This memo sets out a search among 14 crystals of four elements for a density of 2.227 g/cm³ within 0.300 g/cm³, calculating one candidate at a time with vdW-DF in SIESTA.

For guidance, the mean atomic mass of each candidate, already known, is tabulated below.

| candidate | structure | mean atomic mass (u) |
|---|---|---|
| ZrHfSn2O8 | P222 | 53 |
| ZrCdSeC | P3m1 | 74 |
| Ag2Au2TeSe | Amm2 | 136 |
| RbKGeF6 | P3m1 | 35 |
| Ta2NbCN2 | Cm | 82 |
| Ca2ScNbO6 | P4/mmm | 31 |
| Mn2BiSbO6 | Cm | 54 |
| YScIn2N4 | Fmmm | 52 |
| Ti2Cu3IrW2 | I4mm | 106 |
| Li4GeS2O2 | Cmcm | 22 |
| Co2Ni2Si3Ge | Pm | 49 |
| Sr2HfRuO6 | I4/m | 55 |
| Ba2HfTiO6 | Fm-3m | 60 |
| Cd5TeSeS3 | Imm2 | 86 |

Among crystals of four elements, a higher mean atomic mass has generally gone with a higher density in earlier results, and the search is steered accordingly. The first calculation, for Ba2HfTiO6, yields 6.918 g/cm³. Being too high, this points towards a lower mean atomic mass. The candidate Li4GeS2O2, with a mean atomic mass of 22 u, gives 2.395 g/cm³. The result lies within tolerance of the target of 2.227 g/cm³, so the search closes with this crystal.